## A crystal with the target formation energy among crystals that contain tantalum

This entry records a search among 10 crystals that contain tantalum for a formation energy of -0.7308 eV/atom, within 0.1000 eV/atom. I run PBEsol in the unnamed code for one candidate at a time. Earlier calculations give the following mean nearest-neighbour distance for the candidates:

```
candidate              mean nearest-neighbour distance (Å)
Ta2VN3 (P-6)                                         2.044
Sr2ZrTaO6 (I4/m)                                     2.139
Ta2GeSn (P3m1)                                       2.677
TiTa2NbN4 (I-4m2)                                    2.155
TaNbSi2 (R-3m)                                       2.549
Ta2VWC2 (P3m1)                                       2.111
TaW2 (I4/mmm)                                        2.743
BaTa2Al2Pb3O12 (I4mm)                                2.092
Ta2NbWMo2 (Cmm2)                                     2.745
TaWN2 (P-6m2)                                        2.191
```

For crystals that contain tantalum, earlier results suggest that the formation energy is mostly higher when the mean nearest-neighbour distance is larger. I pick the next candidate with this in mind.

1. The first candidate is Sr2ZrTaO6, and its formation energy comes out as -3.1594 eV/atom.
2. To bring the value up I go to a larger mean nearest-neighbour distance: Ta2NbWMo2 at 2.745 Å gives -0.0839 eV/atom.
3. Going by a straight line through the last two results, the target lies near a mean nearest-neighbour distance of 2.618 Å. The closest remaining candidate is Ta2GeSn, at 2.677 Å, which gives 0.4575 eV/atom.
4. With Ta2GeSn the value went the wrong way, contrary to the rule of thumb. The mean nearest-neighbour distance alone does not decide it, and I go on. To bring the value down I go to a smaller mean nearest-neighbour distance: TaWN2 at 2.191 Å gives -0.7835 eV/atom.

I stopped here, since this crystal fits the target of -0.7308 eV/atom.